Goal of this search: a volume per atom of 12.679 Å³ for Ti2N (rutile), with a tolerance of 0.030 Å³. The setting varied is biaxial strain in the (001) plane. Calculations use GFN1-xTB in tblite. Each run must use one of the listed settings. These are 0, +1.2, +2.4 and +3.6 %.

At 0 %, the first run gives 12.323 Å³. Here the result is too low. It is known that stretching a crystal usually gives it more volume. Following this, we try +1.2 %. It yields 12.487 Å³. Draw a straight line through the last two results. It hits the target at about +2.6 %. We run the nearest setting, +2.4 %, and get 12.661 Å³. This is within the tolerance. The search ends.